## Finding the biaxial strain in the (001) plane that gives YNi2B2C (I4/mmm) a set c-axis Drude plasma energy

At which biaxial strain in the (001) plane would the c-axis Drude plasma energy of YNi2B2C (I4/mmm) come to 4.74 eV, within 0.03 eV? We answered this with PBEsol runs in VASP. Only the settings -3, -2, -1 and 0 % were accessible to the calculations.

We started at 0 %, which gave 4.12 eV.

Because the first run, at an extreme setting, already gave a value that was too low, the search could only move in one direction. -1 % came next and gave 4.37 eV.

The previous step fell short, so -3 %, further along, came next. It gave 4.73 eV.

This was within the tolerance, and the search ended after three runs.